Which crystal has a density of states near the Fermi level of 0.79 states/eV per atom, within 0.02 states/eV per atom? There are 8 crystals of the WC type that contain molybdenum to choose from. We calculate the density of states near the Fermi level for one at a time, with PBE in CP2K. Each candidate's mean nearest-neighbour distance is known from earlier calculations and is shown in the table.

| candidate | mean nearest-neighbour distance (Å) |
|---|---|
| PtMo | 2.792 |
| AgMo | 2.775 |
| IrMo | 2.759 |
| CoMo | 2.631 |
| MoC | 2.204 |
| MoN | 2.192 |
| RhMo | 2.747 |
| MoP | 2.461 |

Among crystals of the WC type that contain molybdenum, a larger mean nearest-neighbour distance mostly goes with a higher density of states near the Fermi level. This is known from earlier results, and it guides our choice.

Start with MoN. Its density of states near the Fermi level is 0.56 states/eV per atom. Too low. We move to a larger mean nearest-neighbour distance and choose MoP (2.461 Å). This gives 0.40 states/eV per atom. For MoP the value moved the wrong way. The rule of thumb fails here. The mean nearest-neighbour distance alone does not decide the result. We continue. We are too low. A crystal with a larger mean nearest-neighbour distance should help. PtMo has 2.792 Å and gives 0.79 states/eV per atom. This crystal meets the target of 0.79 states/eV per atom. We stop after three runs.